The aim is to find, among 12 crystals of space group P2/m, one with a Young's modulus of 69.91 GPa within 10.00 GPa. Candidates are calculated one after the other with PET-MAD-S 1.6 in UPET.

The table below lists the mean nearest-neighbour distance of each candidate from earlier calculations.

| candidate | mean nearest-neighbour distance (Å) |
|---|---|
| AgMo3 | 2.6278 |
| V6CN5 | 2.0206 |
| MgNbMo2 | 2.6856 |
| Ti2NbMoC4 | 2.1749 |
| Ta6CN5 | 2.1599 |
| LuYF6 | 2.2173 |
| Nb6CN5 | 2.1767 |
| Cs5RbI6 | 3.9340 |
| YSc4InN6 | 2.2667 |
| TiRu2WO8 | 1.9414 |
| Cu3Au5Sn8 | 2.6984 |
| Sc3GaIn2N6 | 2.2310 |

Among crystals of space group P2/m, a larger mean nearest-neighbour distance has mostly gone with a lower Young's modulus in earlier results, and the search uses this as a guide.

A first calculation for Ta6CN5 gives 244.12 GPa. This is too high, so a crystal with a larger mean nearest-neighbour distance is next: Cu3Au5Sn8, with a mean nearest-neighbour distance of 2.6984 Å. It gives 67.09 GPa. This crystal meets the target of 69.91 GPa within the tolerance, and the search stops.